**Screening of crystals that contain iron for a target net spin moment per atom**

Among 8 crystals that contain iron, a crystal with a net spin moment per atom of 0.61 μB, within 0.05 μB, was sought. The net spin moment per atom was calculated for one candidate at a time with PW91 in GPAW 26.7.0. Atomic positions and cell parameters were taken from earlier relaxations with PBEsol. Values of the density of states near the Fermi level from earlier calculations are collected below for all candidates.

| candidate | structure | DOS within 0.2 eV of the Fermi level (states/eV per atom) |
|---|---|---|
| Fe3Co | P4/mmm | 0.7 |
| MnFe3 | P4/mmm | 1.0 |
| Ti3Fe5 | Im-3m | 0.6 |
| Fe2Co2Ni3Pd | Pmm2 | 0.7 |
| SrZrFe2O6 | R32 | 0.4 |
| CrFeRh4Ge2 | R-3m | 0.9 |
| FeNi | R-3m | 0.9 |
| FeCoPt2 | Heusler | 1.4 |

Among crystals that contain iron, a higher density of states near the Fermi level has mostly gone with a larger net spin moment per atom in earlier results, and the selection was made accordingly.

1. For CrFeRh4Ge2, the first candidate, the calculated net spin moment per atom is 0.96 μB.
2. The result is too high. The next candidate, Fe3Co, has a lower density of states near the Fermi level (0.7 states/eV per atom) and gives 2.23 μB.
3. Fe3Co moved the result away from the target. The density of states near the Fermi level thus does not fully govern the outcome, and the search was continued. To lower the result, a candidate with a lower density of states near the Fermi level was selected: SrZrFe2O6, with 0.4 states/eV per atom. It gives 0.59 μB.

The result matches the target of 0.61 μB within the tolerance, so this is the crystal sought.